Which of 13 crystals that contain magnesium has an elastic constant C11 of 152.9 GPa, within 10.0 GPa? The elastic constant C11 is calculated with r2SCAN in VASP 6.6.1, one candidate at a time.

Values of formation energy for the candidates are known from earlier calculations and are given in the following table.

| candidate | formation energy (eV/atom) |
|---|---|
| KMgBiH6 (P3m1) | 0.0923 |
| MgBeHg2Te4 (P3m1) | -0.3963 |
| MgTiN2 (P3m1) | -1.4623 |
| MgHgS2 (P-4m2) | -0.9179 |
| MgCdSe2 (R3m) | -1.1078 |
| Mg3CuO4 (Pm-3m) | -2.4529 |
| MgSnPbS3 (P3m1) | -0.8517 |
| KMgSb (P4/nmm) | -0.7407 |
| BaMgGe (half-Heusler) | -0.3945 |
| MgTe (wurtzite) | -1.0584 |
| MgBi2O6 (P4_2/mnm) | -1.4240 |
| Mg2Si (antifluorite) | -0.2034 |
| MgHgS2 (R-3m) | -0.8842 |

In earlier results for crystals that contain magnesium, the elastic constant C11 is mostly lower where the formation energy is higher. This was taken as a guide for the search among crystals that contain magnesium.

1. The search begins with MgCdSe2, which gives 78.1 GPa.
2. To raise the value, MgTiN2 is calculated (formation energy -1.4623 eV/atom, lower): 314.4 GPa.
3. Since the result is too high, MgBi2O6 follows, its formation energy being higher at -1.4240 eV/atom. It gives 174.3 GPa.

Closest result so far: 174.3 GPa, for MgBi2O6. By the guiding rule and the computed values, the wanted formation energy should fall between -1.4240 eV/atom and -1.1078 eV/atom. No untried candidate is found there, so the search toward 152.9 GPa is closed after three runs.